Among 13 crystals that contain cobalt, we look for a density of 8.173 g/cm³, within 0.300 g/cm³. Calculations with PW91 in SIESTA test the candidates one after another. Known beforehand is the mean atomic mass of each candidate:

| candidate | mean atomic mass (u) |
|---|---|
| MnCoCu2O4 (I-4m2) | 38.1 |
| CoRuSi2 (P4/mmm) | 54.0 |
| CoPd (R-3m) | 82.7 |
| Al3CoCu (P3m1) | 40.7 |
| ZrCoSi2Ge2 (R3m) | 58.6 |
| FeCo3 (Cu3Au type) | 58.2 |
| TaCo3 (Cu3Au type) | 89.4 |
| CoNiGe2 (Pmn2_1) | 65.7 |
| AlCo (CsCl type) | 43.0 |
| Co2NiPt (P3m1) | 92.9 |
| CoNi2PtSi4 (Pm) | 60.5 |
| CoWP (Pnma) | 91.2 |
| Co2PdSi6 (Immm) | 43.6 |

A rule from earlier results applies to crystals that contain cobalt. Those with a higher mean atomic mass mostly have a higher density. So the mean atomic mass guides the choice.

The search begins with Al3CoCu. It gives 4.700 g/cm³. That is too low. So a crystal with a higher mean atomic mass comes next: CoNiGe2, whose mean atomic mass is 65.7 u. It gives 8.029 g/cm³. That is close enough to 8.173 g/cm³. The search ends after two runs.